At which strain along [001] under uniaxial stress does Ir (fcc) have a volume per atom of 14.66 Å³? A deviation of up to 0.01 Å³ is accepted. The search uses PBE calculations run in SIESTA. Only the settings 0, +1.2, +2.4 and +3.6 % are available for runs.

The first run is made at 0 %. It gives 14.51 Å³. The last result was too low. It follows from physics that stretching a crystal usually gives it more volume. The search accordingly proceeds to +2.4 %. The run gives 14.66 Å³. The condition is fulfilled. No further runs are needed.